### Mean nearest-neighbour distance among crystals that contain ruthenium

Calculations with MACE-MPA-0 in MACE, done one candidate at a time, are used to find which of 9 crystals that contain ruthenium has a mean nearest-neighbour distance of 2.4378 Å within 0.0200 Å. Below, the candidates appear with their mean atomic mass, which is known in advance.

```
candidate            mean atomic mass (u)
Mn2PtRuSb2 (Pmn2_1)                108.26
Ba2TiRuO6 (Fm-3m)                   51.96
BaRu3Pb2O9 (P4/mmm)                 66.60
CaRu2P2 (I4/mmm)                    60.83
NiAg2Ru (R3m)                       93.88
Zr2Ru2AsP (P-6)                     81.75
Ni3RuSi2Ge2 (Pm)                    59.82
TaNbRu2 (Pmmm)                     119.00
Co2PdRuSi8 (P2/m)                   45.84
```

For crystals that contain ruthenium, earlier results show that the mean nearest-neighbour distance is mostly larger where the mean atomic mass is higher. This rule guides which candidate comes next. The first candidate is BaRu3Pb2O9, with a mean nearest-neighbour distance of 2.1620 Å. With the result too low, NiAg2Ru is chosen for its higher mean atomic mass of 93.88 u. It returns 2.6341 Å. Linear estimate: a mean atomic mass near 82.54 u. The closest remaining candidate is Zr2Ru2AsP, at 81.75 u, with a result of 2.5685 Å. After three runs, the search ends without a match. The guiding rule and the values obtained place the mean atomic mass of the wanted crystal between 66.60 u and 81.75 u, yet no candidate left untried has a value in this interval. Closest was Zr2Ru2AsP, with 2.5685 Å.